**Steering Sc2TaNbO8 (Pnc2) towards a target density through the biaxial strain in the (001) plane**

Calculations with PBEsol, run in VASP, are used to find the biaxial strain in the (001) plane that brings the density of Sc2TaNbO8 (Pnc2) to 5.83 g/cm³, allowing 0.02 g/cm³ either way. The choice is limited, as the calculations can be carried out only at -1.2, 0, +1.2 and +2.4 %.

Starting at 0 %, we obtain 5.94 g/cm³. Because stretching a crystal usually lowers its density, a value that is too high points towards +2.4 %. Running that setting yields 5.78 g/cm³. A linear estimate from the last two runs points to roughly +1.7 %, so the next run is at +1.2 %, the nearest available, giving 5.86 g/cm³. No setting meets the target of 5.83 g/cm³. It lies between the values for the adjacent settings +1.2 % and +2.4 %, and both fall outside the tolerance. +1.2 % comes closest, with 5.86 g/cm³. A simple linear interpolation puts the crossing point at around +1.7 %.